This run series determines the pressure at which the volume per atom of RuB4 (Pnnm) reaches 8.066 Å³, within 0.010 Å³. Each run is a PBE calculation in VASP 6.6.1. Calculations are restricted to the settings 0, 2, 4, 6 and 8 GPa.

A first calculation is made at 0 GPa. It returns 8.248 Å³. The current value is too high. It is known that pressure lowers the volume per atom. The search therefore moves to 4 GPa, which gives 8.123 Å³. The linear estimate through the two latest points is 5.8 GPa. Rounded to an available setting, this is 6 GPa. The calculation there gives 8.063 Å³. This meets the tolerance. The workflow ends the search.